A volume per atom of 23.74 Å³, to within 0.50 Å³, is sought among 15 crystals of space group Imm2. Each candidate in turn is calculated with PBEsol in VASP. The mean atomic mass of each candidate is already known and is listed below.

| candidate | mean atomic mass (u) |
|---|---|
| Si11Ge3 | 37.63 |
| VMo3Si4Ge4 | 61.80 |
| Sc2AlN3 | 26.49 |
| B3As2N | 32.71 |
| Al3AsPN | 33.47 |
| Cu2GeSe3 | 72.77 |
| MgPb2SeS2 | 96.97 |
| BaSrPb2O6 | 73.53 |
| Ti3TaAl8 | 45.03 |
| TiTaVSi3 | 60.67 |
| Ge3Sn3N8 | 49.01 |
| Si3Ge5Sn2 | 68.48 |
| HfTi2MoO8 | 41.51 |
| GaIn2As2P | 80.03 |
| In3As2N | 84.72 |

In earlier results for crystals of space group Imm2, a larger volume per atom was mostly found where the mean atomic mass was higher. This relation, limited to crystals of space group Imm2, is used to select candidates.

The first candidate is BaSrPb2O6, with a volume per atom of 15.34 Å³. The value is too low. A crystal with a higher mean atomic mass is taken next, MgPb2SeS2 (96.97 u), and gives 24.08 Å³. The crystal sought has therefore been found, after two runs.